Calculations with MACE-MPA-0 in MACE 0.3.16 are used to determine the strain along [100] under uniaxial stress at which the volume per atom of Ga2InP3 (I-4m2) equals 22.544 Å³, within a tolerance of 0.020 Å³. Only the settings -3.6, -2.4, -1.2 and 0 % can be used in the calculations.

The run at -1.2 % serves as a starting point and gives 22.663 Å³. The value obtained so far is too high. Since stretching a crystal usually gives it more volume, the next run uses -2.4 %, which gives 22.538 Å³. This result lies within the tolerance of the target, and the search ends here.